### Crystals with the rock-salt structure screened for a target longitudinal speed of sound

Which of 12 crystals with the rock-salt structure has a longitudinal speed of sound of 4.613 km/s, within 0.200 km/s? The longitudinal speed of sound is calculated for one candidate at a time, with rSCAN in VASP. The candidates and their known mean atomic mass are as follows.

```
candidate  mean atomic mass (u)
CaO                        28.0
BaO                        76.7
ZrAs                       83.1
BaTe                      132.5
TiN                        30.9
BaS                        84.7
MgO                        20.2
HfN                        96.2
CdO                        64.2
VN                         32.5
PbS                       119.6
ZrN                        52.6
```

Since earlier results for crystals with the rock-salt structure show that a higher mean atomic mass mostly comes with a lower longitudinal speed of sound, the candidates are chosen with this in mind. We begin with CdO, which gives 5.223 km/s. The value is above the target, which points to a higher mean atomic mass. Accordingly, BaO (mean atomic mass 76.7 u) is calculated and gives 4.595 km/s. With this value the target of 4.613 km/s is met within the tolerance, and this crystal is taken as the one sought.